Which biaxial strain in its plane brings the film height of Ca2FeClO3 (single layer) to a set value

At which biaxial strain in its plane does Ca2FeClO3 (single layer) have a film height of 11.728 Å, within 0.020 Å? To find out, we run PBE calculations in VASP 6.6.1 at several settings. Here the available settings are -2, -1, 0, +1 and +2 %, and results exist for no others.

The search opens with a run at 0 %, which gives 11.906 Å. This is too high, and with a single run it is not clear which way to go, so a second run is made at +2 %. It gives 11.719 Å. That is close enough to the target, and the search is complete after two runs.